The pressure is sought at which ZnPtO3 (Cmcm) has a lattice parameter a of 3.0770 Å, within 0.0020 Å, using calculations with PBE in VASP 6.6.1. Calculations are available only at 0, 2, 4 and 6 GPa.

At 0 GPa, the first run yields 3.1101 Å. It is known that pressure usually shortens the lattice parameters. As the current value is too high, the next run uses 4 GPa and gives 3.0815 Å. The direction was right but the step too small, so 6 GPa is tried next, giving 3.0696 Å. The search ends without a match. The settings 4 GPa and 6 GPa are neighbours whose results bracket the target of 3.0770 Å, though both miss the tolerance. The closest result is that of 4 GPa, at 3.0815 Å, and a linear estimate puts the target at about 4.8 GPa.